### Identifying a crystal with a specified elastic constant C33 among crystals that contain indium

The elastic constant C33 of 9 crystals that contain indium is calculated one candidate after another with PET-OMat-S in UPET 0.3.1, until one is within 7.00 GPa of 197.23 GPa. The following table gives the volume per atom of every candidate. These values come from earlier calculations.

```
candidate           volume per atom (Å³)
Al2In5As3P4 (R3m)                 26.015
Ba2NbInO6 (P4/mmm)                15.023
In4BSb5 (R3m)                     32.784
In2SeN (R-3m)                     18.709
GaIn2SbP2 (P3m1)                  27.593
NaScInHg (P4/nmm)                 23.278
ScAl2InN4 (P3m1)                  12.929
GaIn2N3 (I4/mmm)                  12.105
YSc4InN6 (P4mm)                   12.385
```

Among crystals that contain indium, a larger volume per atom has mostly gone together with a lower elastic constant C33 in earlier results, and the choice was made accordingly.

1. The search begins with GaIn2N3, which gives 238.25 GPa.
2. The value exceeds the target. Next is Ba2NbInO6, whose volume per atom is larger, at 15.023 Å³. The result is 193.84 GPa.

The search ends here, as this crystal fits the target. In total, two runs were made.